### How the pressure sets the bulk modulus of BPO4 (I-4)

The aim here is to find the pressure at which BPO4 (I-4) has a bulk modulus of 71.00 GPa, to within 3.00 GPa, using PBEsol in Quantum ESPRESSO. The choice is restricted to the settings 0, 4, 8 and 16 GPa, since runs are possible at these values only.

The first run, at 0 GPa, gives 56.70 GPa. With the first run already at an end of the range and its value too low, there was just one direction left to go. Moving that way to 8 GPa gave 87.51 GPa.

A straight line through the last two runs reaches the target at about 3.7 GPa. The nearest available setting is 4 GPa, which gives 71.52 GPa. Since this lies within the tolerance, no further runs are needed.